For Ge2Sn2Se3S (R-3m), the aim is a mean nearest-neighbour distance of 2.883 Å within 0.001 Å, reached by varying the biaxial strain in the (0001) plane. The runs use PET-MAD-S 1.6 in UPET 0.3.1. Runs can be carried out at 0, +0.8, +1.6 and +2.4 %, and at no other setting.

The search begins at +2.4 %, where the result is 2.891 Å.

Physical reasoning fixes the next step. The present value is too high, and stretching a crystal usually moves its atoms apart, so the search continues with +1.6 %, giving 2.882 Å.

This is within the tolerance, and the search ends after two runs.